Searching crystals that contain tin for a given band gap

The goal is to find, among 12 crystals that contain tin, a crystal whose band gap is 0.8 eV to within 0.1 eV. The band gap was computed with PBE+D3 in SIESTA, candidate by candidate. For each candidate, the mean atomic mass is already available:

```
candidate	mean atomic mass (u)
SnO2 (P4_2/mnm)	50.2
SiGe5Sn2 (Fmm2)	78.6
BaSnF4 (P4/nmm)	55.3
Ge3Sn3N8 (R3)	49.0
CdSnO3 (R32)	55.8
Sn3N4 (P6_3/m)	58.9
Zn2SiSnN4 (Pc)	41.7
CdSnO3 (Pnma)	55.8
ZnSnAs2 (I-42d)	83.5
MgSnO3 (Pnma)	38.2
SnPbO3 (R3c)	74.8
SiGe5Sn2 (Ama2)	78.6
```

The earlier results for crystals that contain tin point to a trend: a higher mean atomic mass mostly goes along with a smaller band gap. That's what guides the choice here.

1. I started with MgSnO3, which gives 1.7 eV.
2. Too high. Moving to a higher mean atomic mass, the next candidate is SnO2 (50.2 u), which gives 0.2 eV.
3. A straight line through the last two results puts the target at a mean atomic mass of about 45.4 u. Of the candidates left, Ge3Sn3N8 is closest (49.0 u), and it gives 0.7 eV.

This crystal fits 0.8 eV, which means the search is over after three runs.